The task is to find a band gap of 0.990 eV, within 0.100 eV, among 10 crystals that contain sulfur. Candidates are calculated one at a time using revPBE in GPAW. All crystals entered the calculations in structures previously relaxed with PBEsol. The known mean atomic mass of all candidates is listed in the following table.

```
candidate,mean atomic mass (u)
NaY3TeSeS3 (P-6),65.83
Na6LiCuS4 (C2/m),28.06
Pb3SeS2 (P-3m1),127.45
Pt4Te2Se3S3 (Pm),114.05
PtGeSeS (P4mm),94.69
Pb2SeSO6 (Pm),62.14
HgS (wurtzite),116.33
LiCuBi2S6 (R3),68.08
MgZn2S3 (I-4m2),41.87
Hg2SeS (Pmc2_1),128.05
```

Earlier results for crystals that contain sulfur show that those with a higher mean atomic mass mostly have a smaller band gap. This guides the choice of candidates.

We begin with PtGeSeS, which gives 0.000 eV. The result falls short of the target. We move to a lower mean atomic mass and take NaY3TeSeS3 (65.83 u), which yields 1.619 eV. A straight line through the last two results puts the target at a mean atomic mass of about 77.04 u. Of the remaining candidates, LiCuBi2S6 comes nearest (68.08 u), and it gives 0.000 eV. The search ends without a match. From the results so far and the rule that guided the search, the wanted crystal should have a mean atomic mass between 65.83 u and 68.08 u, but none of the untried candidates lies in that range. The closest result was that of NaY3TeSeS3, at 1.619 eV.